**Search among crystals that contain zirconium for a given effective electron mass**

The question is which of 10 crystals that contain zirconium has an effective electron mass of 0.322 mₑ, within 0.020 mₑ. The effective electron mass is calculated with AM05 in SIESTA 5.4.2, one candidate after the other. Before these calculations, all structures had been relaxed with PBE. Below is the minimum direct gap for each candidate. These values come from earlier calculations.

```
candidate           minimum direct gap (eV)
ZrSnPb2O6 (P4/mmm)                      2.2
Mg2ZrTiO6 (P4/mmm)                      1.0
Zr3HfO8 (P-4m2)                         4.0
ZrSi5N8 (Pm)                            2.6
Ba2ZrTiO6 (Pmm2)                        2.7
ZrHfGe2O8 (I-4)                         3.8
ZrSi2O6 (C222)                          5.3
ZrHfGe2O8 (C2/m)                        1.2
ZrTiPb2O6 (P4/mmm)                      1.7
Zr2HfSiO8 (Cmmm)                        2.3
```

Earlier results for crystals that contain zirconium show that those with a larger minimum direct gap mostly have a larger effective electron mass. This guides the choice.

Candidate 1 is ZrSi2O6, with a result of 0.762 mₑ. This is too high. So a crystal with a smaller minimum direct gap is next: Ba2ZrTiO6, with 2.7 eV. It gives 0.673 mₑ. The result is above the target. Next is ZrHfGe2O8 (C2/m), whose minimum direct gap is smaller, at 1.2 eV. It gives 0.326 mₑ. This is the crystal the search looked for.